## Selection of crystals that contain yttrium with a given transverse speed of sound

Among 11 crystals that contain yttrium, a crystal with a transverse speed of sound within 0.080 km/s of 2.241 km/s is sought. Each candidate is calculated in turn with PBE, using VASP. The following table gives each candidate with its mean nearest-neighbour distance, taken from earlier calculations.

| candidate | structure | mean nearest-neighbour distance (Å) |
|---|---|---|
| NaYS2 | R-3m | 2.799 |
| YPdBi | half-Heusler | 2.914 |
| Cs2NaYF6 | Fm-3m | 2.425 |
| YSc2InN4 | P4mm | 2.247 |
| Y3In2N5 | R-3m | 2.407 |
| YGaN2 | P3m1 | 2.044 |
| YInN2 | I4_1/amd | 2.329 |
| YCoO3 | cubic perovskite | 2.022 |
| YAl2GaO6 | R3 | 1.950 |
| Y2ScAlO6 | R-3 | 2.006 |
| Y2InN3 | P-3m1 | 2.410 |

Among crystals that contain yttrium, a larger mean nearest-neighbour distance has mostly gone with a lower transverse speed of sound in earlier results, and the search uses this as a guide.

A first calculation for YSc2InN4 gives 4.420 km/s. This lies above the target. With its larger mean nearest-neighbour distance of 2.914 Å, YPdBi is calculated next and gives 2.046 km/s. A straight line through the last two results puts the target at a mean nearest-neighbour distance of about 2.859 Å. Of the remaining candidates, NaYS2 comes nearest (2.799 Å) and gives 3.043 km/s. The search produced no match. Its rule and the results obtained narrow the required mean nearest-neighbour distance to between 2.799 Å and 2.914 Å, and no candidate still untested lies in that range. Of the crystals computed, YPdBi gave the closest value, 2.046 km/s.